To find an ionisation energy of 5.7 eV within 0.1 eV among 11 films that contain silicon, candidates are calculated one at a time with rev-vdW-DF2 in CP2K. The structures had been relaxed with PBE before these calculations. Earlier calculations give the following values of band gap for the candidates.

```
candidate         crystal structure             film  band gap (eV)
Si2Ge2SnC(100)                 Imm2            3.8 Å           0.85
SnGeSiC(11-20)                 P3m1            3.7 Å           0.69
SiGe2Sn(11-20)                 P3m1  4.2 Å, H-capped           2.41
Si2Ge3Sn(100)                Pmn2_1  8.2 Å, H-capped           1.23
Si3N4(0001)                  P6_3/m            7.3 Å           1.90
Si2Sn(110)                     Imma  7.7 Å, H-capped           1.60
HfSiC2(11-20)                   R3m            9.9 Å           0.76
HfTiSi2C4(11-20)               P3m1            8.1 Å           0.93
TiPtSi(110)            half-Heusler           10.4 Å           0.15
Si3Ge3SnC(010)                   Cm            3.8 Å           0.71
SiGe(11-20)                wurtzite  3.9 Å, H-capped           3.07
```

Previous results for films that contain silicon link a larger band gap mostly to a higher ionisation energy, and the choice is based on this.

First, SiGe2Sn(11-20) is calculated, giving 5.5 eV.

Too low. The next candidate has a larger band gap: SiGe(11-20), at 3.07 eV, gives 5.7 eV.

This crystal matches the target of 5.7 eV within tolerance and is the one sought, found after two runs.